### Choosing the pressure for H2C6S2I2O (P-1) to reach a set lattice parameter b

This search looks for the pressure that brings the lattice parameter b of H2C6S2I2O (P-1) to 7.337 Å, with a tolerance of 0.060 Å, using rVV10 calculations run in VASP 6.6.1. The available settings for this search are 0, 2, 4 and 8 GPa, so the answer has to be taken from these alone.

We begin at 8 GPa, which yields 6.711 Å. With the value too low, the choice of the next setting follows from the fact that pressure usually shortens the lattice parameters. Accordingly, 2 GPa is tried next, and it yields 7.162 Å. A straight line through the last two runs reaches the target at about -0.3 GPa. The nearest available setting is 0 GPa, which gives 7.472 Å. No available setting meets the tolerance. The neighbouring settings 0 GPa and 2 GPa give results on either side of the target of 7.337 Å, but neither is close enough. The closer of the two is 0 GPa, at 7.472 Å. A straight line between the two results reaches the target at about 0.9 GPa.